Which of 12 crystals of two elements has a maximum atomic spin moment of 2.6 μB, within 0.1 μB, is settled here by calculating the candidates one after another with PBE in CP2K. All calculations start from structures relaxed earlier with PBEsol.

From earlier calculations, the density of states near the Fermi level is available for every candidate. These values appear in the table that follows.

| candidate | structure | DOS within 0.2 eV of the Fermi level (states/eV per atom) |
|---|---|---|
| Fe3Pt | R-3m | 0.78 |
| FeCo3 | Cmmm | 0.93 |
| CoRh | R-3m | 1.21 |
| FePt | R-3m | 0.74 |
| FeNi3 | Cmmm | 0.98 |
| LuFe2 | cubic Laves | 0.88 |
| FeMo | Cmme | 0.72 |
| MoO2 | P4_2/mnm | 1.16 |
| Ni2Cu | I4/mmm | 1.34 |
| MnSn2 | I4/mcm | 0.49 |
| CoPd | R-3m | 1.05 |
| TiCu | CsCl type | 1.84 |

As earlier results for crystals of two elements show, those with a higher density of states near the Fermi level tend to have a smaller maximum atomic spin moment, which serves as a guide in choosing candidates.

Starting with MoO2, the calculation gives 0.0 μB. Too low a result points to a lower density of states near the Fermi level, and MnSn2, at 0.49 states/eV per atom, is calculated next, yielding 2.6 μB. The tolerance is satisfied, which identifies this crystal as the one the search was looking for.